Which of these 9 crystals of space group P3m1 has a lattice thermal conductivity at 300 K of 7.38 W/(m K), give or take 1.00 W/(m K)? One candidate at a time, PBEsol calculations in the unnamed plane-wave code answer that.

Already known for every crystal is the mean atomic mass, given in the table below.

| candidate | mean atomic mass (u) |
|---|---|
| Al5InP6 | 36 |
| AlIn5As3P3 | 77 |
| Mg2Zn2TeS3 | 50 |
| MgZn3Te4 | 91 |
| B3SbAsP | 43 |
| GaIn2SbAs2 | 95 |
| AlGa2SbAs2 | 73 |
| AlGaSbP | 62 |
| Al2GaSbAs2 | 66 |

Going by earlier results for crystals of space group P3m1, those with a higher mean atomic mass mostly have a lower lattice thermal conductivity at 300 K. This guides which one to try.

I began with Al2GaSbAs2 and got a lattice thermal conductivity at 300 K of 22.80 W/(m K). Since the result is above the target, I picked AlIn5As3P3, with a higher mean atomic mass of 77 u, and got 19.30 W/(m K). With the last result too high, MgZn3Te4 follows (mean atomic mass 91 u, which is higher), and it gives 9.52 W/(m K). From a linear estimate, the target should be near a mean atomic mass of 94 u. Among the remaining crystals, GaIn2SbAs2 (95 u) is closest and gives 7.57 W/(m K). With that, the search is over, since this crystal meets the target within tolerance.